## Crystals that contain antimony: locating a crystal with a prescribed minimum optical phonon frequency

From 9 crystals that contain antimony, a crystal with a minimum optical phonon frequency of 67.19 cm⁻¹, within 2.00 cm⁻¹, was sought. Each candidate was calculated individually with PET-OMat-S in UPET 0.3.1. The table below gives the bulk modulus for each candidate, as obtained in previous calculations.

```
candidate            bulk modulus (GPa)
InAlSb2 (R3m)                      43.4
AlGa6Sb3As4 (R3m)                  52.0
Ga4SbAs2P (Pm)                     57.3
NaPbSb (P4/nmm)                    21.3
Ga6SbAs5 (Cm)                      54.3
Ga2In3Sb3As2 (Imm2)                43.5
Hf3Nb3SnSb (R3)                   126.6
CdSnSb2 (P3m1)                     35.3
Al2GaTlSb4 (P-4m2)                 41.4
```

The choice was guided by earlier results for crystals that contain antimony, in which a higher bulk modulus mostly went with a higher minimum optical phonon frequency. Starting with Ga6SbAs5, we obtained 42.82 cm⁻¹. The next candidate, Hf3Nb3SnSb, was chosen for its higher bulk modulus of 126.6 GPa, because the previous value was too low. It gave 77.05 cm⁻¹. Since the value exceeded the target, the next candidate had a lower bulk modulus. This was Ga4SbAs2P (57.3 GPa), which gave 47.70 cm⁻¹. The search ended without a match. From the results obtained and the rule that guided the search, the bulk modulus of the wanted crystal was expected to lie between 57.3 GPa and 126.6 GPa, but none of the untried candidates fell in that range. The closest result was that of Hf3Nb3SnSb, at 77.05 cm⁻¹.